At which biaxial strain in the (100) plane does the band gap of Zr4HfO10 (I4/m) come to 3.18 eV, within 0.01 eV? This question is answered here with LDA (VWN) calculations in FLEUR. Before these calculations, the structures of the crystals had been relaxed with a different method, PBE. Only the settings 0, +0.5, +1 and +1.5 % were available for the runs.

At 0 %, the first calculation gives 3.25 eV.

Run one used an end setting and came out too high. That leaves settings on one side only. Next is +0.5 %, which gives 3.17 eV. This value is sufficiently close to the target, and so no further runs were needed.